TiWO5 (I4mm): determination of the pressure that yields a specified mean nearest-neighbour distance

Calculations with PET-OMat-S in UPET were used to establish at which pressure the mean nearest-neighbour distance of TiWO5 (I4mm) comes to 1.8557 Å, with a tolerance of 0.0030 Å. Calculations are available only at 0, 5, 10 and 20 GPa.

Starting at 0 GPa gave 1.8773 Å.
Because pressure usually brings the atoms closer together, a result that is too high indicates on which side the next setting lies. 10 GPa was therefore run, giving 1.8402 Å.
A straight line through the last two runs reaches the target at about 5.8 GPa. The nearest available setting, 5 GPa, gave 1.8577 Å.
With this result inside the tolerance, the search was concluded after three runs.